**How the mean nearest-neighbour distance of GaN (wurtzite) responds to biaxial strain in the (0001) plane**

The aim is to find the biaxial strain in the (0001) plane at which the mean nearest-neighbour distance of GaN (wurtzite) reaches 1.9578 Å, within 0.0010 Å. Calculations with PBEsol in Quantum ESPRESSO 7.5 answer this. The set of possible settings was limited to -1.5, -0.75, 0, +0.75 and +1.5 %.

The starting point is 0 %. It gives 1.9457 Å. The value obtained so far is too low. Since stretching a crystal usually moves its atoms apart, the search moves to +0.75 %. This run gives 1.9547 Å.

The direction was right, but the step was too small. A run at +1.5 % goes further and yields 1.9574 Å. This is close enough to the target value of 1.9578 Å. The search therefore ends.